**Target mean nearest-neighbour distance of Rh (hcp): scan over strain along [0001] under uniaxial stress**

This search looked for the strain along [0001] under uniaxial stress at which Rh (hcp) had a mean nearest-neighbour distance of 2.712 Å, within 0.002 Å. All runs used PBE in SIESTA 5.4.2. Calculations were possible only at -1, -0.5, 0, +0.5 and +1 %, so the search was restricted to these settings.

We started at 0 %, which gave 2.706 Å. Because stretching a crystal usually moves its atoms apart, a value that was too low pointed towards +1 %. The run at +1 % gave 2.721 Å. Drawing a straight line through the last two results gave about +0.40 % for the target. The run at +0.5 %, the nearest possible setting, gave 2.713 Å. This was within the tolerance, and the search ended there.